The pressure at which the lattice parameter a of PbTe (CsCl type) attains 4.046 Å, within 0.007 Å, was located by means of BEEF-vdW calculations in VASP. Runs are available at 0, 1.5, 3 and 4.5 GPa and at no other settings.

The search started at 3 GPa, where the value obtained was 3.950 Å. It is known that pressure usually shortens the lattice parameters. With the current value too low, the search moved to 0 GPa, where the result was 4.043 Å. With this value inside the tolerance, the search was concluded.